At what biaxial strain in the (0001) plane does the strain normal to the plane of Ba3CaRu2O9 (P-3m1) come to 1.80 %, to within 0.20 %? I looked for it with LDA, run in SIESTA 5.4.2. The settings available to me are -2, -1, +1 and +2 %, and nothing in between.

Starting at +2 %, I got −1.55 %.

The current value is too low. The relevant fact here is that a crystal that is stretched in a plane usually gets thinner across it. Following it, the next setting is +1 %. That run gives −0.80 %.

A straight line through the last two runs reaches the target at about −2.5 %. The nearest available setting is −2 %, which gives 1.78 %.

That is within the tolerance, so the search stops here.